## The mean nearest-neighbour distance of Si11Ge5 (Pm) as a function of biaxial strain in the (001) plane

At which biaxial strain in the (001) plane does Si11Ge5 (Pm) reach a mean nearest-neighbour distance of 2.375 Å, within 0.001 Å? We answer this with Tersoff calculations in LAMMPS. The available settings are -1, -0.5, 0, +0.5 and +1 %, and runs are limited to these.

A first run at 0 % returns 2.370 Å.

It is known that stretching a crystal usually moves its atoms apart. As the current value is too low, the search moves to +0.5 % and obtains 2.375 Å. This lies within the tolerance of the target, so the search ends after two runs.